## Picking a crystal by maximum gap near the Fermi level from point defects in crystals that contain indium

Target: a maximum gap near the Fermi level of 1.019 eV (tolerance 0.030 eV) among 9 point defects in crystals that contain indium. I run PBE in CP2K on one candidate after another.

The distance to the site's neighbours of every candidate is known from earlier calculations. I list them here.

| candidate | crystal structure | defect | mean distance to neighbours (Å) |
|---|---|---|---|
| AlIn2AsP2 | I-4m2 | Si-doped, cell of 30 atoms | 2.579 |
| InGaZnO4 | R3m | 25% Si | 1.782 |
| In5SbP4 | I-4m2 | 20% Mg | 2.599 |
| KIn2AgS4 | I-4 | 25% Cl | 2.963 |
| Ga2InN3 | Cmc2_1 | 12.5% Si | 1.817 |
| Y2ScInN4 | R3m | 25% O | 2.399 |
| ScInN2 | P2/m | O-doped, cell of 24 atoms | 2.354 |
| Ga3InP4 | R3m | 6.25% S | 2.507 |
| Al2GaInSe6 | Cm | 25% Ge | 2.542 |

For point defects in crystals that contain indium, earlier results suggest that the maximum gap near the Fermi level is mostly smaller where the distance to the site's neighbours is larger. I pick candidates on that basis.

1. I start with O-doped ScInN2: 1.229 eV.
2. Since the value is too high, I pick Si-doped AlIn2AsP2, whose distance to the site's neighbours is larger at 2.579 Å. Result: 0.631 eV.
3. Linear estimate: a distance to the site's neighbours of about 2.433 Å. Among the remaining crystals Y2ScInN4 with 25% O comes closest at 2.399 Å. It gives 1.009 eV.

It matches 1.019 eV within the tolerance, so this is the crystal I wanted.